To identify which of 11 crystals of space group Cm has a band gap of 1.541 eV, within 0.060 eV, candidates are calculated singly with HSE06@PBE in GPAW. The crystal structures had been relaxed beforehand with PBE. The candidates and their known mean atomic mass are as follows.

| candidate | mean atomic mass (u) |
|---|---|
| SbAs3Te5Se | 106.3 |
| ZnGeSn2O4 | 54.9 |
| Sr3CaLiGaAs4 | 67.9 |
| LaY2AlO6 | 44.0 |
| Al4GaIn2As6P | 63.4 |
| MgSn4Te2Se3 | 99.1 |
| MgPb4Te2Se3 | 134.5 |
| Al4GaSbP4 | 42.3 |
| AlGa4Sb3P2 | 73.3 |
| Zn4CdTe2Se2S | 81.9 |
| BiSb3Te5Se | 129.1 |

Among crystals of space group Cm, those with a higher mean atomic mass have mostly had a smaller band gap in earlier results, and the search uses this as a guide. The calculation for SbAs3Te5Se, chosen first, gives a band gap of 0.570 eV. This is below the target, so the next candidate has a lower mean atomic mass: AlGa4Sb3P2, with a mean atomic mass of 73.3 u. It gives 1.012 eV. The result is too low. The next candidate, ZnGeSn2O4, has a lower mean atomic mass (54.9 u) and gives 2.071 eV. From a straight line through the last two results, the target corresponds to a mean atomic mass of about 64.1 u. The nearest candidate left is Al4GaIn2As6P, with 63.4 u. It gives 1.582 eV. The result agrees with the target of 1.541 eV within the tolerance. The search ends with this crystal.